We have 10 crystals that contain oxygen and want the one with a Debye temperature of 700.95 K, allowing 20.00 K. The Debye temperature is calculated with PBEsol in VASP for one candidate at a time. Before starting, here is the mean atomic mass of every candidate:

```
candidate	mean atomic mass (u)
Ca2MgO3 (P-3m1)	25.4
Lu2InSbO6 (R3)	68.3
InPO4 (P3_121)	35.0
YbYAl2O6 (P-3m1)	41.2
Ni3O2 (R-3m)	41.6
Ca2TaAlO6 (P4/mmm)	38.4
TiO2 (C2/m)	26.6
LaOF (R-3m)	58.0
BaTeO4 (I4_1/a)	54.8
MgCdC2O6 (R-3)	25.7
```

Earlier results for crystals that contain oxygen show that those with a higher mean atomic mass mostly have a lower Debye temperature. We use this to guide the choice.

First we calculate InPO4 and obtain 216.24 K.

The value is too low, so we choose Ca2MgO3, which has a lower mean atomic mass of 25.4 u. The calculation gives 693.10 K.

This lies within the tolerance of the target, so we have found our crystal.